Among 9 sheets that contain tellurium, one with an effective electron mass of 0.106 mₑ is sought. The tolerance is 0.020 mₑ. Candidates are calculated one after the other with LDA in CP2K. Before these calculations, the structures had been relaxed with r2SCAN+D3(BJ).

Earlier calculations supply the minimum direct gap. The table gives it for every candidate.

| candidate | form | minimum direct gap (eV) |
|---|---|---|
| In4TeSeS2 | 2 layers | 0.71 |
| Mo2TeS3 | 2 layers | 1.25 |
| Bi2Te3 | 2 layers | 0.63 |
| GeBiTe3 | single layer | 1.32 |
| BiSb5Te9 | 2 layers | 0.51 |
| GaTe | 2 layers | 1.31 |
| Ga2TeSe | single layer | 1.17 |
| MoTeS | single layer | 1.45 |
| Bi3SbTe6 | single layer | 1.07 |

Earlier results cover sheets that contain tellurium. In them, a larger effective electron mass usually accompanies a larger minimum direct gap. That trend guides which candidate comes next.

The first candidate is Bi2Te3. Its effective electron mass comes out at 0.078 mₑ.

The result is below the target. So a crystal with a larger minimum direct gap comes next: Bi3SbTe6, at 1.07 eV. It yields 0.088 mₑ.

It matches the target of 0.106 mₑ. The search stops after two runs.